I searched for the share of S replaced by Se at which the lattice parameter c of CdPbS2 (P4/mmm) is 5.6915 Å, give or take 0.0040 Å, using LDA in the unnamed plane-wave code. Only 0, 25, 50, 75 and 100 % are available as settings for these runs.

The first run, at 25 %, gave 5.6830 Å. Too low, but with only one run I couldn't tell which way to move. A second run at 50 % gave 5.6936 Å. That was close enough, so the search ended after two runs.